We search 12 crystals that contain indium for one whose estimated Vickers hardness equals 6.2 GPa within 0.2 GPa. Each candidate in turn gets a calculation with PET-OMAD-S in UPET.

The table below lists the bulk modulus of every candidate, taken from earlier calculations.

| candidate | structure | bulk modulus (GPa) |
|---|---|---|
| Ga3InSb4 | P-43m | 47.68 |
| InBP2 | P-4m2 | 99.82 |
| Al2In4PN5 | Cm | 128.40 |
| In2BAsP2 | Imm2 | 77.73 |
| AlGa2InSbAs3 | Cm | 57.30 |
| Ga2InSbAs2 | I-4m2 | 54.22 |
| GaIn2Sb3 | I-4m2 | 44.17 |
| InB3Sb4 | Pmm2 | 80.05 |
| In3AsP2 | Imm2 | 61.03 |
| In4SbAs3 | P3m1 | 49.35 |
| In6AsPN4 | P3m1 | 92.63 |
| InBAsP | Pmm2 | 89.29 |

The choice follows a trend from earlier results for crystals that contain indium: those with a higher bulk modulus mostly have a higher estimated Vickers hardness. Starting with Ga2InSbAs2, we find an estimated Vickers hardness of 4.3 GPa. This is too low, so the next candidate has a higher bulk modulus: InB3Sb4, with 80.05 GPa. It gives 7.1 GPa. A straight line through the last two results puts the target at a bulk modulus of about 71.75 GPa. Among the crystals left, In2BAsP2 comes nearest with 77.73 GPa, and it gives 6.3 GPa. With this result, the search has found the crystal it needs.